Selection of a crystal by degree of spin polarisation near the Fermi level from crystals of space group Pmm2

Which of 8 crystals of space group Pmm2 has a degree of spin polarisation near the Fermi level of 21.38 %, within 2.00 %? The degree of spin polarisation near the Fermi level is calculated with WC in FLEUR MaX-R8.1, one candidate at a time. The structures used here come from a prior relaxation with PBE.

The mean atomic mass of every candidate is already known and is listed below.

| candidate | mean atomic mass (u) |
|---|---|
| Fe3Co5 | 57.8 |
| Fe2Ni2PdPt3 | 115.1 |
| Fe2Co3Ni2Pd | 64.0 |
| ScHf2V | 113.2 |
| Fe2Ni2PdIr3 | 114.0 |
| MnCoNiPd | 69.7 |
| Co5Cu3 | 60.7 |
| CoNiCu2 | 61.2 |

The search is guided by earlier results for crystals of space group Pmm2, in which a higher mean atomic mass mostly came with a lower degree of spin polarisation near the Fermi level. Run 1: Co5Cu3, with a degree of spin polarisation near the Fermi level of 62.76 %. The value is too high. The candidate ScHf2V has a higher mean atomic mass, 113.2 u, and its result is 22.20 %. This matches 21.38 % within the tolerance. The search ends here.